## The maximum zone-centre phonon frequency without LO shift across crystals that contain rhenium and the choice of a candidate

We search 8 crystals that contain rhenium for a crystal with a maximum zone-centre phonon frequency without LO shift of 234.5 cm⁻¹, accepting deviations up to 20.0 cm⁻¹. Each candidate is calculated separately with r2SCAN in VASP. The candidates are listed below together with their mean atomic mass, which is known beforehand.

| candidate | structure | mean atomic mass (u) |
|---|---|---|
| NbRe | Cmmm | 140 |
| ReB2 | P6_3/mmc | 69 |
| AgRe | Cmmm | 147 |
| ReMoO6 | P4mm | 47 |
| ReO3 | ReO3 type | 59 |
| ReP2 | P6_3/mmc | 83 |
| Re2W | Fmmm | 185 |
| ReC2 | P6_3/mmc | 70 |

The choice of candidate follows a trend seen in earlier results for crystals that contain rhenium: where the mean atomic mass is higher, the maximum zone-centre phonon frequency without LO shift is mostly lower. The first candidate is Re2W, for which the maximum zone-centre phonon frequency without LO shift comes out as 193.9 cm⁻¹. The result is below the target, so we continue with AgRe, a candidate with a lower mean atomic mass (147 u), and obtain 184.8 cm⁻¹. For AgRe the result departs from the target instead of approaching it, so the mean atomic mass cannot be all that matters. The search goes on from here. Because the last result is too low, we move to NbRe, whose mean atomic mass of 140 u is lower. The calculation yields 240.6 cm⁻¹. Since the value falls inside the tolerance, the search ends here with this crystal as the one sought.